# Selection of crystals of space group Cm with a given longitudinal speed of sound

This section looks for a longitudinal speed of sound of 7.401 km/s, to within 0.100 km/s, among 11 crystals of space group Cm. The longitudinal speed of sound of each candidate is computed separately with GFN1-xTB in tblite 0.8.0. The following table gives each candidate with its mean nearest-neighbour distance, taken from earlier calculations.

| candidate | mean nearest-neighbour distance (Å) |
|---|---|
| HfTi5C3N3 | 2.071 |
| AlGaIn2P4 | 2.435 |
| Al2GaAsP2 | 2.397 |
| Si10GeSn | 2.420 |
| AlGaIn2AsP3 | 2.415 |
| TaSi4C5 | 1.941 |
| B5P4N | 1.831 |
| AlGa4InAs5P | 2.444 |
| AlGa3In2As3P3 | 2.435 |
| ScGa5N6 | 1.969 |
| In6As5P | 2.609 |

Since earlier results for crystals of space group Cm mostly pair a larger mean nearest-neighbour distance with a lower longitudinal speed of sound, the candidates are chosen accordingly.

For the first candidate, AlGa3In2As3P3, the longitudinal speed of sound comes out as 4.775 km/s. Being below the target, this calls for a smaller mean nearest-neighbour distance. HfTi5C3N3, at 2.071 Å, gives 7.455 km/s. This result lies within the tolerance, so this crystal is the one looked for.